The target was a band gap of 0.861 eV, with a tolerance of 0.090 eV, and the candidates were 10 crystals that contain lead. Each run used LDA in CP2K 2026.2 and covered a single candidate. Before these calculations, the crystal structures had been relaxed with PBE.

Before any runs were made, the mean atomic mass of every candidate was available, and the table listed it.

```
candidate     structure  mean atomic mass (u)
Si3PbC4            P3m1                  42.4
MnPb              P2_13                 131.1
Ti2Pb4Sb2O13       Imm2                  65.5
CaTi2PbO6        P4/mmm                  43.9
CrPb          NiAs type                 129.6
PbTiO3             I4/m                  60.6
Cd3PbTe2Se2          Pm                 119.7
TiSnPb2O6         Fm-3m                  67.7
CaMnPb2          I4/mmm                 127.4
Ge3SnPb2          I-4m2                 125.2
```

Among crystals that contain lead, earlier results showed that the band gap was mostly smaller where the mean atomic mass was higher. The search followed this trend.

A first run was made for Ti2Pb4Sb2O13, giving 1.181 eV. The last value exceeded the target, so TiSnPb2O6, with its higher mean atomic mass of 67.7 u, was calculated next, giving 2.295 eV. The result for TiSnPb2O6 moved away from the target, against the rule of thumb, so mean atomic mass was not all that counted. The search went on. Since the last result was too high, a candidate with a higher mean atomic mass was taken. For Ge3SnPb2 (125.2 u), 0.000 eV was obtained. Since the value was below the target, the search moved to a lower mean atomic mass with Cd3PbTe2Se2, at 119.7 u, which gave 0.812 eV. This crystal met the target within the tolerance, and the search ended after four runs.